# Finding the biaxial strain in the (100) plane that gives CsPbBr2Cl (P4/mmm) a target mean nearest-neighbour distance

This work finds, by WC calculations with SIESTA, the biaxial strain in the (100) plane for which the mean nearest-neighbour distance of CsPbBr2Cl (P4/mmm) equals 3.09 Å to within 0.01 Å. The accessible settings are limited to -1.6, -0.8, 0, +0.8 and +1.6 %.

We start at 0 % and obtain 3.13 Å. Because stretching a crystal usually moves its atoms apart, a result that is too high points to -0.8 % as the next setting. This run gives 3.11 Å.

From a straight line through the two latest results, the target lies near -1.60 %. We use -1.6 %, the closest setting, and obtain 3.09 Å. The result agrees with the target of 3.09 Å within the tolerance, and the search is complete.